# Looking for the right density of states near the Fermi level among crystals that contain hydrogen

Which of 9 crystals that contain hydrogen has a density of states near the Fermi level of 0.308 states/eV per atom, within 0.010 states/eV per atom? We calculate the density of states near the Fermi level with PBE+D3(BJ) in GPAW 26.7.0, one candidate at a time. Earlier calculations give the mean nearest-neighbour distance of each candidate, listed in the table below.

\begin{tabular}{lrr}
\hline
candidate & structure & mean nearest-neighbour distance (Å) \\
\hline
CoSnH3 & Cmcm & 1.4842 \\
AsHSe3 & R-3 & 2.1580 \\
NbSbH8 & C2/m & 1.7413 \\
TaVH2S6 & R3 & 1.9394 \\
TaBiH2S6 & R3 & 2.0135 \\
TaSbH2S6 & R3 & 2.0068 \\
AlCuH4 & Cmmm & 1.7697 \\
VAsH & P3m1 & 2.0784 \\
TaNbH2S6 & R3 & 1.9646 \\
\hline
\end{tabular}

To choose the next candidate, we use a trend seen in earlier results for crystals that contain hydrogen: those with a larger mean nearest-neighbour distance mostly have a higher density of states near the Fermi level. Starting with VAsH, we get a density of states near the Fermi level of 0.569 states/eV per atom. The value is too high, so we choose AlCuH4, which has a smaller mean nearest-neighbour distance of 1.7697 Å. The calculation gives 0.020 states/eV per atom. The last two results, joined by a straight line, point to a mean nearest-neighbour distance of about 1.9316 Å. Among those left, TaVH2S6 is closest at 1.9394 Å. It gives 0.313 states/eV per atom. We are within the tolerance now, so the search stops here with this crystal after three runs.